**Exercise: the pressure that gives Ba2TeO (P3m1) a chosen volume per atom**

Exercise: at which pressure does the volume per atom of Ba2TeO (P3m1) reach 35.731 Å³, within 0.300 Å³? Calculations with PBE in CP2K answer this. The available settings are limited to 0, 1.5, 3 and 4.5 GPa.

We begin at 1.5 GPa and obtain 38.315 Å³.

The value is too high. We know that pressure lowers the volume per atom, so 4.5 GPa is the setting to try, and it yields 35.176 Å³.

The target lies between the results at 1.5 GPa and 4.5 GPa, so 3 GPa, between the two, comes next. It gives 36.585 Å³.

The search ends without a match: 3 GPa and 4.5 GPa are neighbouring settings whose results bracket 35.731 Å³, yet both miss the tolerance. Closest is 4.5 GPa (35.176 Å³). Linear interpolation places 35.731 Å³ at about 3.9 GPa.

The following table summarizes every run described above, in order.

```
pressure (GPa)	volume per atom (Å³)
1.5	38.315
4.5	35.176
3	36.585
```